The question is which biaxial strain in the (100) plane gives InCuTe2 (C2/m) a volume per atom of 25.13 Å³, within 0.02 Å³. It was answered by calculations with PBE in GPAW. Bear in mind that we can only look at -1, -0.5, 0, +0.5 and +1 %, since those are the settings for which runs can be done here.

Starting from +0.5 %, the first result is 25.35 Å³. The value so far is too high. Since stretching a crystal usually gives it more volume, the next setting to try is -0.5 %, which gives 25.12 Å³. The search is finished: the result lies within the tolerance, reached in two runs.